I am searching for the biaxial strain in the (0001) plane that brings the volume per atom of CrMoN2 (P-3m1) to 9.1 Å³, within 0.1 Å³. Each run is a MACE-MPA-0 calculation in MACE 0.3.16. My runs have to be done at one of -1, 0, +1 and +2 %.

At 0 % the result is 9.3 Å³. So far the result is too high. I know that stretching a crystal usually gives it more volume, so the next setting to try was -1 %. It gave 9.1 Å³. Good enough: the result is within tolerance, and I made two runs in total.